We wish to determine the strain along [001] under uniaxial stress that brings the mean nearest-neighbour distance of MgS (rock salt) to 2.575 Å, to within 0.001 Å. The calculations are made in GPAW with PBEsol. It should be kept in mind that runs are possible at 0, +1, +2 and +3 % and at no other settings.

We begin at 0 % and obtain 2.590 Å. Since the first run sat at the edge of the available settings and its value was too high, the remaining settings all lie on one side. Of these, +1 % is tried next and gives 2.585 Å. Assuming a straight line through the two most recent points, we expect the target at about +3.0 %. The run at +3 %, the nearest available setting, gives 2.575 Å. This is within the tolerance of the target, so the search ends here after three runs.

The following table summarizes the runs discussed so far, arranged in the sequence in which they were performed.

```
strain (%)  mean nearest-neighbour distance (Å)
0                                         2.590
1                                         2.585
3                                         2.575
```